For Al2O3 (R-3c), we seek the pressure at which the lattice parameter a comes to 4.699 Å within 0.002 Å, using rigid-ion Morse calculations in LAMMPS. Calculations are available only at 0, 2, 4 and 8 GPa, so the answer must be chosen from these settings.

In the first run, at 0 GPa, the value obtained is 4.711 Å. Because pressure usually shortens the lattice parameters, a value that is too high calls for a move to 2 GPa. That setting gives 4.700 Å. With this result inside the tolerance, the search stops.